### Adjusting the thickness of a film with (10-10) faces to set the minimum direct gap of InSb (wurtzite)

We seek the thickness of a film with (10-10) faces at which InSb (wurtzite) has a minimum direct gap of 0.761 eV, to within 0.050 eV, and determine it with PBEsol calculations in VASP. Only a discrete set of settings can be examined here, namely 4, 8, 11.9 and 15.9 Å.

At 15.9 Å, the starting point, the result is 0.378 eV. The first run used a setting at one end of the available range, and its value came out too low. Only the settings on one side of it therefore remain, and the next is 11.9 Å, which gives 0.560 eV. We moved the right way, though not far enough, and so continue to 8 Å, which yields 0.729 eV. This is close enough to the target, and no further run is needed.